**The density of AlRh (CsCl type) as the pressure is varied**

In this exercise we ask at which pressure the density of AlRh (CsCl type) reaches 8.431 g/cm³, within 0.010 g/cm³. We answer the question with PBEsol calculations in Quantum ESPRESSO 7.5. The set of possible settings is fixed: runs can be made at 0, 1.5, 3 and 6 GPa, but not at any other value.

The first calculation, at 0 GPa, yields 8.211 g/cm³. Since the value is too low and pressure raises the density, there is no need to test settings on the other side. The next run, at 1.5 GPa, produces 8.268 g/cm³. A linear estimate from the last two runs puts the target at roughly 5.8 GPa. The nearest setting available is 6 GPa, which gives 8.434 g/cm³. This lies within the tolerance of the target, so the search ends here.

The following table gathers the runs just described, keeping the order in which they were done.

```
pressure (GPa)  density (g/cm³)
0                         8.211
1.5                       8.268
6                         8.434
```